### Locating the strain along the line at right angles to a shortest lattice vector under uniaxial stress that yields a desired band gap for PtSnSe4 (single layer)

For PtSnSe4 (single layer), we vary the strain along the line at right angles to a shortest lattice vector under uniaxial stress until the band gap matches 2.18 eV to within 0.01 eV, calculated with PBE0@PBE in GPAW 26.7.0. Before the calculations, each crystal structure was relaxed with PBE. The accessible settings are restricted to -1.2, 0, +1.2 and +2.4 %.

At -1.2 %, the initial calculation yields 2.21 eV. The first run used a setting at one end of the available range and gave a value above the target, so only settings on one side remain. The next run, at +1.2 %, gives 2.13 eV. A linear estimate from the last two points places the target near -0.3 %. We run the closest setting, 0 %, and obtain 2.18 eV. This lies within the tolerance, and the search ends after three runs.